Finding the pressure that gives ZrTiSi2 (Pmn2_1) a chosen mean nearest-neighbour distance

Runs in UPET with PET-OMat-S are used to find the pressure at which the mean nearest-neighbour distance of ZrTiSi2 (Pmn2_1) comes to 2.511 Å, to within 0.003 Å. Runs are possible only at 0, 2.5, 5 and 7.5 GPa.

A first run is made at 0 GPa. It gives 2.544 Å. The value so far is too high. Since pressure usually brings the atoms closer together, the next setting is 2.5 GPa, on the side this points to. It gives 2.529 Å. The last two runs, joined by a straight line, point to about 5.5 GPa. The run is made at 5 GPa, the nearest setting, and gives 2.516 Å. Right direction, too short a step. At 7.5 GPa, further on, the value is 2.503 Å. No setting meets the tolerance. The target of 2.511 Å lies between the results for 5 GPa and 7.5 GPa, which are neighbouring settings, but neither is close enough. The nearer is 5 GPa, at 2.516 Å. A straight line between the two results reaches 2.511 Å at about 6.0 GPa.